My question here is simple: what share of S replaced by Se brings the mean nearest-neighbour distance of S (Pm-3m) to 2.5966 Å, give or take 0.0060 Å? To find out, I ran LDA calculations in VASP 6.6.1. The settings available to me were limited to 0, 25, 50, 75 and 100 %.

I started at 75 % and got 2.7190 Å. The value is above the target. With only one point I cannot yet tell the direction, so my second run is at 50 %, giving 2.6163 Å. I moved the right way but fell short, so next came 25 %, which gives 2.6006 Å. Since this is within the tolerance, there was no need for another run.